**Looking for a target maximum zone-centre phonon frequency without LO shift among crystals of space group P3m1**

The question here is which of 11 crystals of space group P3m1 has a maximum zone-centre phonon frequency without LO shift of 158.1 cm⁻¹, within 20.0 cm⁻¹. We calculate the maximum zone-centre phonon frequency without LO shift for one candidate at a time with PET-MAD-S 1.6 in UPET.

For each candidate, the volume per atom is already known from earlier calculations:

| candidate | volume per atom (Å³) |
|---|---|
| Zn2Cd2SeS3 | 23.2 |
| ZnSnAs2 | 25.5 |
| CuAuSnSb | 21.1 |
| CdSnTeSe | 34.2 |
| AlCuAgIr | 14.4 |
| AlCu2Ag | 13.6 |
| Al4InBN6 | 10.5 |
| Al2CuRh | 14.0 |
| Ta3MoC2 | 13.5 |
| SiPb7 | 38.5 |
| SiPb3 | 35.7 |

The choice is guided by a trend seen in earlier results for crystals of space group P3m1: the ones with a larger volume per atom mostly have a lower maximum zone-centre phonon frequency without LO shift. Starting with Al2CuRh, we get 379.1 cm⁻¹. That is too high, so we pick a crystal with a larger volume per atom next: CuAuSnSb, whose volume per atom is 21.1 Å³. It gives 195.5 cm⁻¹. A linear estimate from the last two results points to a volume per atom of roughly 22.5 Å³. The closest remaining candidate is Zn2Cd2SeS3, at 23.2 Å³, which gives 333.5 cm⁻¹. Zn2Cd2SeS3 does not follow the rule of thumb: its result moved away from the target. So the volume per atom is not everything, and we continue. To bring the value down, we choose a crystal with a larger volume per atom, namely ZnSnAs2 (25.5 Å³). The result is 239.3 cm⁻¹. Too high, so the next candidate should have a larger volume per atom. We take CdSnTeSe (34.2 Å³) and get 152.4 cm⁻¹. So this crystal matches within the tolerance, and the search stops here.